The runs below search 9 crystals of three elements for one with a band gap of 0.31 eV, within 0.04 eV. Candidates are taken in turn, and each is calculated with LDA in GPAW 26.7.0. The calculations start from crystal structures that had previously been relaxed with r2SCAN.

The table below gives the mean atomic mass of each candidate, which was already known before the search began.

```
candidate          mean atomic mass (u)
In2NiAg (P3m1)                    99.05
Bi4S3O3 (P2/m)                    98.01
Ga2AsP (Pm)                       61.34
Si5Sn2Pb (Cmm2)                   73.13
Al3Sb2As (I-4m2)                  66.56
Al8AsP7 (Cm)                      31.72
Zn3HgSe4 (Cm)                     89.08
TaPbS2 (P6_3/mmc)                113.07
ZrHf4N5 (Immm)                    87.52
```

For crystals of three elements, earlier results show that the mean atomic mass and the band gap mostly move in opposite directions, with a higher mean atomic mass usually meaning a smaller band gap. This pattern guided which candidates were tried.

The search begins with Al3Sb2As, and the calculation gives 0.85 eV. The result is too high. A crystal with a higher mean atomic mass is chosen next, namely Zn3HgSe4, with 89.08 u, and the calculation gives 0.30 eV. This crystal is therefore the one the search was looking for, found after two runs.